A wanted band gap among crystals of space group P2_1/m

We calculate the band gap of 14 crystals of space group P2_1/m one after another, with LDA in SIESTA 5.4.2, until one lands within 0.1 eV of 0.4 eV.

Each candidate already has a calculated mean nearest-neighbour distance. The values are these:

| candidate | mean nearest-neighbour distance (Å) |
|---|---|
| MoO3 | 1.7699 |
| MgSnO2 | 2.0319 |
| HfTiB2 | 2.1138 |
| PtIrSi2 | 2.3985 |
| BeAlGaO4 | 1.7032 |
| BeGa2O4 | 1.7245 |
| ZrHfO4 | 2.0617 |
| TaVO5 | 1.8029 |
| ZrHfS4 | 2.5259 |
| Sc2AlN3 | 2.1199 |
| ZrHfSe4 | 2.6481 |
| NbPtSe4 | 2.5294 |
| CdSnO2 | 2.1246 |
| PtSnSe4 | 2.5815 |

Among crystals of space group P2_1/m, earlier results show that a larger mean nearest-neighbour distance mostly goes with a smaller band gap. This guides the choice.

1. For MgSnO2, the first candidate, the calculation gives 1.7 eV.
2. The result exceeds the target. We move to a larger mean nearest-neighbour distance and pick PtIrSi2 (2.3985 Å), which gives 0.0 eV.
3. The result stays under the target. The next candidate, CdSnO2, has a smaller mean nearest-neighbour distance (2.1246 Å) and gives 0.4 eV.

This crystal is the one the search looks for, and the search ends after three runs.